At which biaxial strain in the (001) plane does the volume per atom of ZnTe (zinc blende) reach 27.665 Å³, within 0.050 Å³? Calculations with PET-MAD-S 1.6+D3(BJ) in UPET 0.3.1 answer this. The choice is limited to -3.6, -2.4, -1.2 and 0 %, since these are the only settings at which runs can be made.

At 0 %, the first run yields 27.980 Å³.
It is known that stretching a crystal usually gives it more volume. As the value obtained so far is too high, the search moves to -2.4 %, and the result there is 27.392 Å³.
Following a straight line through the last two runs, the target lies near -1.3 %. The next run uses -1.2 %, the nearest setting, and gives 27.684 Å³.
This meets the target of 27.665 Å³ within the tolerance, and no further runs are needed.